Reaching a target mean nearest-neighbour distance in Si (I-43m) by adjusting the pressure

The target is a mean nearest-neighbour distance of 2.307 Å for Si (I-43m), with a tolerance of 0.001 Å. Runs with spline MEAM in LAMMPS 22 Jul 2025 are made at different values of the pressure until it is met. Calculations are available only at 0, 0.5, 1, 1.5 and 2 GPa.

At 0.5 GPa, the first calculation gives 2.313 Å.

Because pressure usually brings the atoms closer together, the search can respond to a value that is too high in a definite way. It continues with 1 GPa. That run gives 2.307 Å.

With this value the target is reached within the tolerance. The search is complete.